**Screening crystals of space group P-3m1 that contain carbon for a target bulk modulus**

Question: which of 11 crystals of space group P-3m1 that contain carbon reaches a bulk modulus of 138 GPa, to within 6 GPa? Candidates are run one after another with PBEsol in Quantum ESPRESSO.

Earlier calculations have already provided the formation energy for all candidates. They are:

| candidate | formation energy (eV/atom) |
|---|---|
| Hf2CN4 | -1.2519 |
| HfNbC2 | -0.3577 |
| CaAl2C2 | -0.2640 |
| HfTaC2 | -0.4141 |
| Hf2TaC2N | -1.2792 |
| Zr3CN2 | -1.6528 |
| Zr2HfCN2 | -1.6619 |
| Zr2TaC2N | -1.2482 |
| SrAl2C2 | -0.1331 |
| Zr2CN4 | -1.2139 |
| BaAl2C2 | 0.0039 |

For crystals of space group P-3m1 that contain carbon, earlier results point to a rule: a higher formation energy usually means a lower bulk modulus. That guides the choice of candidates.

The search begins with HfTaC2, at 266 GPa. Too high. We move to a higher formation energy and try BaAl2C2 (0.0039 eV/atom), which gives 112 GPa. A linear estimate from the last two results points to a formation energy of about -0.0667 eV/atom. The closest remaining candidate is SrAl2C2, at -0.1331 eV/atom, and it gives 122 GPa. A straight line through the last two results puts the target at a formation energy of about -0.3523 eV/atom. Of the crystals left, HfNbC2 comes nearest (-0.3577 eV/atom) and gives 256 GPa. From the last two results, a straight line suggests a formation energy of roughly -0.1599 eV/atom. We try CaAl2C2 (-0.2640 eV/atom), the nearest remaining, and get 130 GPa. After five runs, the search ends without a match. Going by the results so far and the rule behind the search, the crystal we want should have a formation energy between -0.3577 eV/atom and -0.2640 eV/atom, but none of the untried candidates falls in that range. The nearest result was CaAl2C2's, at 130 GPa.